For InAg5AsO6 (P312), the volume per atom is to reach 14.01 Å³, within 0.01 Å³. The biaxial strain in the (0001) plane needed for this is found with SevenNet-0 calculations in SevenNet. The calculations cover only the settings 0, +0.5, +1 and +1.5 %.

The first run, at 0 %, gives 13.92 Å³. So far the value is too low. It is known that stretching a crystal usually gives it more volume. The search therefore moves to +0.5 %, which gives 14.01 Å³. That is within the tolerance, so no further run is needed.